I am searching 16 point defects in crystals that contain hafnium for a defect formation energy of 1.9 eV, within 0.4 eV, calculating one candidate at a time with r2SCAN in VASP. Listing the maximum shift of a host atom of each candidate, taken from calculations done before:

```
candidate    crystal structure                                                      defect  max. shift of a host atom (Å)
HfPtSi2                 Pmc2_1  Si vacancy (next to 4 Hf, 2 Pt and 4 Si), cell of 31 atoms                           0.10
HfO2                    Pca2_1                            O interstitial, cell of 25 atoms                           0.68
HfTiC2                  P4/mmm                                Ti vacancy, cell of 31 atoms                           0.15
ZrHf3O8                  P-42m                  Hf vacancy (site 1 of 2), cell of 23 atoms                           0.28
HfTi3Ni4Si4              P-43m                                Ti vacancy, cell of 23 atoms                           0.06
SrHfB2C2                 P-3m1                                Hf vacancy, cell of 23 atoms                           0.07
HfTiO4                    P2_1                   O vacancy (site 4 of 4), cell of 23 atoms                           0.12
BaHfS3                  I4/mcm                                Hf vacancy, cell of 29 atoms                           0.47
HfTi3C2N2               P4/mmm          Ti vacancy (next to 2 C and 4 N), cell of 31 atoms                           0.13
Mg4HfTiO8               P222_1                  Mg vacancy (site 2 of 3), cell of 27 atoms                           0.25
Zr2HfTiN4                 Pmm2                         Zr-on-Ti antisite, cell of 32 atoms                           0.04
HfTi3O8                   C222                           Xe interstitial, cell of 37 atoms                           1.49
HfTiSi2O8                   P3                   O vacancy (site 4 of 4), cell of 35 atoms                           0.39
HfH2                    I4/mmm                                 H vacancy, cell of 23 atoms                           0.04
ZrHf2TiO8                I-42m                   O vacancy (3-fold site), cell of 23 atoms                           0.23
HfTi2CN2                  P3m1                                Hf vacancy, cell of 23 atoms                           0.11
```

Among point defects in crystals that contain hafnium, a larger maximum shift of a host atom has mostly gone with a higher defect formation energy in earlier results, so I let that guide the choice. For the Ti vacancy in HfTi3C2N2, the first candidate, the result is 4.8 eV. The result is above the target, so I picked the Zr-on-Ti antisite in Zr2HfTiN4, with a smaller maximum shift of a host atom of 0.04 Å. Result: -0.4 eV. Linear estimate: maximum shift of a host atom about 0.08 Å. Nearest remaining: the Hf vacancy in SrHfB2C2, 0.07 Å. Result: 1.4 eV. Below target. Next candidate: the Hf vacancy in HfTi2CN2, maximum shift of a host atom 0.11 Å, which is larger. It gives 4.9 eV. Above target. Next candidate: the Si vacancy in HfPtSi2, maximum shift of a host atom 0.10 Å, which is smaller. It gives 2.0 eV. That matches 1.9 eV within tolerance, so I have my crystal.